Target: a density of 5.793 g/cm³ for GeC (zinc blende), tolerance 0.020 g/cm³. Variable: biaxial strain in the (001) plane. Calculations: revPBE+D3(BJ) in CP2K 2026.2. Runs are available only at the following settings: -2, -1, 0, +1 and +2 %.

A first calculation at 0 % returns 5.936 g/cm³. Status: too high. Because stretching a crystal usually lowers its density, the search moves to +1 %, which yields 5.858 g/cm³. The last two runs, joined by a straight line, give an estimate of about +1.8 %. The next run is at +2 %, the nearest setting available, and gives 5.783 g/cm³. The result meets the target of 5.793 g/cm³ within tolerance. The search ends after three runs.